We seek the share of Ga replaced by Al at which GaP (zinc blende) has a maximum zone-centre vibration frequency of 375.5 cm⁻¹, to within 10.0 cm⁻¹. The maximum zone-centre vibration frequency is calculated with MACE-MPA-0 using MACE. Consider only 0, 25, 50, 75 and 100 %, since runs at any other setting are not possible here.

Start with 0 %. The result is 344.5 cm⁻¹. At the outermost setting the value is too low. The remaining candidates all lie on one side, and the next is 25 %. This run gives 408.3 cm⁻¹. The target 375.5 cm⁻¹ is bracketed by the adjacent settings 0 % and 25 %, but no setting gives a result within the tolerance. Of the two, 0 % is closer, at 344.5 cm⁻¹. A linear estimate places the target at about 12 %.